**Searching crystals of four elements for a given maximum zone-centre phonon frequency without LO shift**

The aim is to find, among 9 crystals of four elements, a crystal whose maximum zone-centre phonon frequency without LO shift is 800.49 cm⁻¹, to within 20.00 cm⁻¹. Candidates are calculated one after the other using MACE-MPA-0 in MACE 0.3.16.

To guide the choice, the mean atomic mass is known for all candidates:

| candidate | structure | mean atomic mass (u) |
|---|---|---|
| BaCaTa2O6 | P4/mmm | 63.53 |
| MgZnCd2Se4 | Pm | 78.80 |
| BaTi2SnO6 | Pmm2 | 44.78 |
| ScTaPb2Se6 | Fm-3m | 111.41 |
| ScInSi2O7 | C2 | 29.81 |
| Ba2Ti2SO5 | Pmm2 | 48.24 |
| MnZnAlCu | P4mm | 52.71 |
| ScIn2Cu3O6 | P-3m1 | 46.77 |
| ZrNbSi2O8 | I-4 | 30.69 |

As a guide, earlier results show that crystals of four elements with a higher mean atomic mass mostly have a lower maximum zone-centre phonon frequency without LO shift. A first calculation for MgZnCd2Se4 yields a maximum zone-centre phonon frequency without LO shift of 250.03 cm⁻¹. That is too low, so the next candidate has a lower mean atomic mass: ScInSi2O7, with 29.81 u. It gives 1082.59 cm⁻¹. A linear estimate from the last two results points to a mean atomic mass of about 46.41 u. ScIn2Cu3O6, at 46.77 u, is the nearest of those left, and its result is 675.22 cm⁻¹. A linear estimate based on the last two results gives a mean atomic mass of about 41.55 u. Since BaTi2SnO6 is nearest among those left, at 44.78 u, it is calculated next and gives 809.28 cm⁻¹. So this is the crystal in question, and the search stops after four runs.